Problem: find the thickness of a film with (001) faces for which the mean nearest-neighbour distance of TiGe2 (Fddd) is 2.6343 Å, within 0.0020 Å. Method: calculations with PBEsol, carried out in Quantum ESPRESSO. Only the settings 6.5, 8.7, 10.9 and 13.1 Å are available for the runs, so the answer has to be one of these.

The first run, at 10.9 Å, gives 2.6096 Å. Since the result is too low and one point alone does not give a direction, a second run follows at 13.1 Å. The result is 2.6046 Å. The value moved away from the target. We therefore turn around and calculate at 6.5 Å, which gives 2.6356 Å. The search is therefore complete after three runs, with the result within the tolerance.